Point defects in crystals that contain molybdenum screened by substitution energy

The search covers 15 point defects in crystals that contain molybdenum. Goal: a substitution energy of 4.63 eV, within 0.20 eV. Each candidate is run separately with PBE+D3(BJ) in VASP. Below, the change in volume per atom of each candidate, taken from earlier calculations.

```
candidate  crystal structure                                                                defect  change in volume (%)
Mo2TeSe2S               P3m1  Cl-doped, +1.6% biaxial strain in the (0001) plane, cell of 24 atoms                  -0.2
TiMoSeS3                P3m1                                            Bi-doped, cell of 24 atoms                   3.9
WMoSe4                 P-6m2  Cl-doped, −1.6% biaxial strain in the (0001) plane, cell of 24 atoms                  -0.3
WMoSe3S                 P3m1                                            Ga-doped, cell of 36 atoms                   1.2
TaMoSe3S                P3m1                                            As-doped, cell of 24 atoms                  -1.0
TaMoS4                 P-6m2                                            Ga-doped, cell of 24 atoms                   2.2
W2Mo2Se7S               P3m1                                            Bi-doped, cell of 36 atoms                   3.4
MoTeSe                 P-6m2                                             W-doped, cell of 24 atoms                   0.1
WMoP2Cl2                P3m1                                            Se-doped, cell of 24 atoms                  -0.3
NbMoSe4                P-6m2                                            Sb-doped, cell of 24 atoms                   0.3
WMo3Se4S4                R3m                                            Sb-doped, cell of 24 atoms                  -0.1
W3MoS8                  Pmm2                                             P-doped, cell of 24 atoms                  -0.9
W3MoTe8                 Pmm2                                            Bi-doped, cell of 24 atoms                  -0.4
W3MoSe2S6                 Pm                                            Br-doped, cell of 24 atoms                   1.4
WMo3S8                  Pmm2                                            Fe-doped, cell of 24 atoms                  -0.6
```

Among point defects in crystals that contain molybdenum, those with a larger change in volume per atom mostly have a higher substitution energy, according to earlier results. The choice follows that. A first run on Br-doped W3MoSe2S6 returns a substitution energy of 1.63 eV. Below target, so Bi-doped TiMoSeS3 is chosen for its larger change in volume per atom of 3.9 %. It yields 4.74 eV. Done in two runs: this crystal is the one that was looked for.